The biaxial strain in the (100) plane at which SrSnO3 (I4/mcm) reaches a target in-plane stress

At which biaxial strain in the (100) plane does the in-plane stress of SrSnO3 (I4/mcm) reach 3.6 GPa, within 0.8 GPa? SevenNet-l3i5 calculations in SevenNet answer this. The set of possible settings consists of -3, -1.5, +1.5 and +3 % and nothing in between.

We start at +3 % and obtain 7.1 GPa. We know that more stretching needs more tensile stress. With the current value too high, this points to +1.5 %, which yields 3.8 GPa. That is close enough to the target 3.6 GPa, and the search ends. It takes two runs in total.